This section looks at the density of BaNbO3 (cubic perovskite). We look for the share of Nb replaced by Hf where it equals 8.0 g/cm³, within 0.1 g/cm³. All runs use PBEsol in VASP 6.6.1. Only the following settings are possible for the runs: 0, 25, 50 and 75 %.

The first result, at 50 %, is 7.6 g/cm³. This is too low. One run does not show which way to go. So we make a second run at 0 %. It gives 6.8 g/cm³. From the last two runs, a straight line puts the target near 75 %. We use 75 %, which is nearest. This gives 8.0 g/cm³. This is within the tolerance, and the search is finished.